Ga3InN4 (P3m1): adjusting the share of In replaced by Al to reach a set density

The task in this exercise is to find the share of In replaced by Al that brings the density of Ga3InN4 (P3m1) to 5.4 g/cm³, to within 0.1 g/cm³, using PET-OMat-S+D3(BJ) as implemented in UPET 0.3.1. Calculations are available only at the following settings: 0, 33.3, 66.7 and 100 %.

A first calculation at 66.7 % returns 5.7 g/cm³. This is too high. With one point we cannot tell which way to go, so a second run is made at 100 %. It gives 5.4 g/cm³. With this result inside the tolerance, the search ends after two runs.